Finding the thickness of a hydrogen-capped film with (010) faces at which Si7Ge (Cmm2) reaches a target band gap

For Si7Ge (Cmm2), the thickness of a hydrogen-capped film with (010) faces giving a band gap of 0.50 eV within 0.02 eV is located with PBE calculations in Quantum ESPRESSO. Computations were restricted to 4.7, 9.5, 14.2 and 19 Å.

The calculation at 9.5 Å comes first and gives 0.74 eV.

The result is above the target. To find the direction, a second run is made at 14.2 Å, which gives 0.50 eV.

The target of 0.50 eV is thus met within tolerance, after two runs.